Sought among 15 carbon vacancies: a defect formation energy of 2.06 eV, within 0.10 eV. Candidates are calculated one at a time with PET-OMAD-S in UPET 0.3.1. From previous calculations, the candidates have the following maximum shifts of a host atom:

```
candidate   crystal structure                                                                                defect  max. shift of a host atom (Å)
TaNb2WC2                 P3m1                                    C vacancy (next to 3 Nb and 3 W), cell of 23 atoms                            0.1
HfTaAlC                 P-3m1                                            C vacancy (next to 6 Ta), cell of 31 atoms                            0.0
HfSiC2                   P3m1                                   C vacancy (next to 1 Hf and 3 Si), cell of 31 atoms                            0.2
ZrHfC2                 P4/mmm                                   C vacancy (next to 4 Hf and 2 Zr), cell of 31 atoms                            0.1
TiTaNbC3                 I4mm                             C vacancy (next to 1 Nb, 4 Ta and 1 Ti), cell of 29 atoms                            0.1
NbVC2                    R-3m                                                           C vacancy, cell of 27 atoms                            0.2
HfTi2CN2                 P3m1                                                           C vacancy, cell of 23 atoms                            0.1
Ge5C                     P3m1                                                           C vacancy, cell of 23 atoms                            1.3
TaSi3Ge2C2                 Pm                                             C vacancy (3-fold site), cell of 31 atoms                            0.2
Hf8C5                    R-3m                                             C vacancy (site 1 of 3), cell of 25 atoms                            0.1
Ta2C                CdI2 type                                                           C vacancy, cell of 26 atoms                            0.0
ZrHf7C8                P4/mmm                                             C vacancy (site 2 of 4), cell of 31 atoms                            0.1
WSiC2                    P3m1  C vacancy (next to 4 Si), −0.5% biaxial strain in the (0001) plane, cell of 31 atoms                            0.7
Si3GeSnC3                P3m1                                             C vacancy (site 2 of 3), cell of 31 atoms                            1.3
SiSn3C4                 P-43m                                                           C vacancy, cell of 31 atoms                            0.3
```

The search is guided by earlier results for carbon vacancies: where the maximum shift of a host atom is larger, the defect formation energy is mostly lower. Candidate 1 is the C vacancy in HfTaAlC, with a defect formation energy of 2.75 eV. The value is above the target, so the next candidate has a larger maximum shift of a host atom. This is the C vacancy in HfSiC2 (0.2 Å), which gives 0.98 eV. Since the result falls short, the next pick has a smaller maximum shift of a host atom: the C vacancy in TaNb2WC2 at 0.1 Å, yielding 2.05 eV. Match found after three runs: this crystal meets 2.06 eV within tolerance.